Selecting from crystals of space group R-3m that contain copper by maximum zone-centre phonon frequency without LO shift

Which of 13 crystals of space group R-3m that contain copper has a maximum zone-centre phonon frequency without LO shift of 321.40 cm⁻¹, within 8.00 cm⁻¹? We calculate the maximum zone-centre phonon frequency without LO shift for one candidate at a time, with PET-OMat-S in UPET.

The table gives the known mean atomic mass of each candidate.

```
candidate   mean atomic mass (u)
NiCuTe2                    94.36
CoCu                       61.24
Al2Cu5Rh                   59.33
CrFeCu4Ge2                 63.41
CoCu4                      62.62
Co2Cu2Ag                   70.57
CuPdO2                     50.49
InCuTe2                   108.39
Co3Ni3Cu2                  60.00
Al2CoCu3                   50.59
Cu3Ru                      72.93
Cu6Pt                      82.34
K4CuP2                     40.27
```

Among crystals of space group R-3m that contain copper, a higher mean atomic mass mostly goes with a lower maximum zone-centre phonon frequency without LO shift, as earlier results show. This guides our next pick.

First we calculate K4CuP2. We get 393.10 cm⁻¹. Too high. Al2CoCu3 has a higher mean atomic mass, 50.59 u. Its result is 324.15 cm⁻¹. This is the crystal we are looking for, so the search ends.